This search looks for the share of Al replaced by B that brings the longitudinal speed of sound of AlN (wurtzite) to 15.455 km/s, to within 0.300 km/s, using PET-OMAD-S calculations in UPET. Runs are available only at the following settings: 0, 16.7, 66.7, 83.3 and 100 %.

The first run, at 0 %, gives 10.360 km/s. With the first run at an end of the range and its value too low, only one direction is left to explore. The workflow continues with 66.7 %: 12.632 km/s. Not far enough yet, so the search continues in the same direction to 83.3 %, which gives 14.019 km/s. The last step was in the right direction but short of the target. The run at 100 % yields 15.531 km/s. The run at 100 %, with 15.531 km/s, meets the target of 15.455 km/s. In total the search needed four runs.

For reference, the runs described above appear below in the order of execution.

```
share replaced (%)  longitudinal speed of sound (km/s)
0                                               10.360
66.7                                            12.632
83.3                                            14.019
100                                             15.531
```